Task: find the strain along [001] under uniaxial stress at which the volume per atom of C (diamond) reaches 5.670 Å³, within 0.007 Å³. Calculations use PBEsol in Quantum ESPRESSO. Runs are possible at -1, 0, +1 and +2 % only.

We begin at 0 % and get 5.628 Å³.

The value so far is too low. Since stretching a crystal usually gives it more volume, the next setting is +2 %. It gives 5.716 Å³.

By a straight line through the last two results, the target lies at about +1.0 %. Closest setting: +1 %. It gives 5.672 Å³.

This is within the tolerance. The search ends after three runs.

For reference, each run is listed below in sequence.

\begin{tabular}{lr}
\hline
strain (\%) & volume per atom (Å³) \\
\hline
0 & 5.628 \\
2 & 5.716 \\
1 & 5.672 \\
\hline
\end{tabular}